Effect of pressure on the change in volume per atom of CoPt (P4/mmm)

To find the pressure that gives CoPt (P4/mmm) a change in volume per atom of −1.107 % (within 0.080 %), we ran a series of PBEsol calculations in VASP 6.6.1. Keep in mind that the calculations are available at 1.5, 3, 4.5 and 6 GPa and at no other settings.

Starting at 4.5 GPa, we obtain −1.683 %.

That is too low, and a single run does not tell us which way to move. A second run at 1.5 GPa gives −0.574 %.

A linear estimate from the last two runs puts the target near 2.9 GPa. We run at 3 GPa, the closest available setting, and get −1.140 %.

This falls inside the tolerance, so no further runs are needed. In total the search took three runs.

For reference, every run is collected in the following table in the order it was carried out.

```json
[
  {"pressure (GPa)": 4.5, "change in volume (%)": -1.683},
  {"pressure (GPa)": 1.5, "change in volume (%)": -0.574},
  {"pressure (GPa)": 3, "change in volume (%)": -1.140}
]
```